**Finding the pressure that gives Ta2ZnO6 (C2/m) a chosen density**

The density of Ta2ZnO6 (C2/m) is to reach 8.878 g/cm³ within 0.070 g/cm³. The pressure needed is found by calculations with CHGNet 0.3.0+D3(BJ) in the chgnet package. Only the settings 0, 5, 10, 15 and 20 GPa are available for runs.

Starting at 0 GPa, the result is 7.830 g/cm³. Current value: too low. Because pressure raises the density, the search moves to 5 GPa and obtains 8.187 g/cm³. By a straight line through the last two runs, the target lies at about 14.7 GPa. Run at 15 GPa, the nearest available: 8.866 g/cm³. The search is complete after three runs, as this result lies within tolerance.